The question is at which biaxial strain in the (010) plane the mean nearest-neighbour distance of Li12Mn4SO11 (Amm2) reaches 1.9047 Å, within 0.0007 Å. I approached it with PBEsol calculations in the unnamed plane-wave code. The available settings are limited to 0, +1, +2 and +3 %, so the answer has to be taken from among these.

At 0 %, the calculation gives 1.8913 Å. Because stretching a crystal usually moves its atoms apart, and the current value is too low, the appropriate next step is +2 %. The run there gives 1.9011 Å. Linearly, the target would be reached at about +2.7 %. The nearest setting available is +3 %, and it yields 1.9043 Å. The target is met at +3 %, where the calculation gives 1.9043 Å. In total, three runs were made.